Search over shear strain between [1-100] and [0001] for the target mean nearest-neighbour distance of SiC (R3m)

We looked for the shear strain between [1-100] and [0001] at which the mean nearest-neighbour distance of SiC (R3m) comes to 1.891 Å, allowing a tolerance of 0.001 Å. Each run used PET-OMat-S in UPET. Bear in mind that we can only look at 0, +1.5, +3 and +4.5 %, since those are the settings for which runs can be done here.

A first calculation at 0 % yields 1.894 Å. The first run sat at one end of the available settings and its value came out too high. That leaves only the settings on one side, so the next run uses +1.5 %, which gives 1.891 Å. The search is finished: the result lies within the tolerance, reached in two runs.